The task is to find, among 12 crystals that contain gallium, a crystal with a formation energy of -0.06 eV/atom, within 0.01 eV/atom. We calculate the formation energy for one candidate after another, with PBE+D4 in CP2K.

The table below summarizes the mean nearest-neighbour distance of each candidate, taken from earlier calculations.

| candidate | structure | mean nearest-neighbour distance (Å) |
|---|---|---|
| GaSb | zinc blende | 2.6568 |
| GaIn4Sb5 | Imm2 | 2.7684 |
| AlGa2In3P6 | P31m | 2.4086 |
| AlGaInAs3 | P3m1 | 2.4840 |
| Al3GaSb2As2 | Amm2 | 2.5316 |
| AlGaTeSe | P3m1 | 2.5281 |
| GaInSbAs | Pmm2 | 2.5959 |
| Al2GaSb2As | P3m1 | 2.5611 |
| Ga2TeSe | P-6m2 | 2.5121 |
| Ga2SbAs | P-4m2 | 2.5465 |
| Al3GaSb3P | Amm2 | 2.5193 |
| AlGa2As2P | Imm2 | 2.4146 |

To choose among the candidates, we use a trend seen in earlier results for crystals that contain gallium: those with a larger mean nearest-neighbour distance mostly show a higher formation energy.

Our starting candidate is GaSb. Its formation energy turns out to be -0.11 eV/atom.

This is too low, so we turn to a crystal with a larger mean nearest-neighbour distance: GaIn4Sb5, whose mean nearest-neighbour distance is 2.7684 Å. It gives -0.06 eV/atom.

This crystal is the one we were looking for, so the search ends here.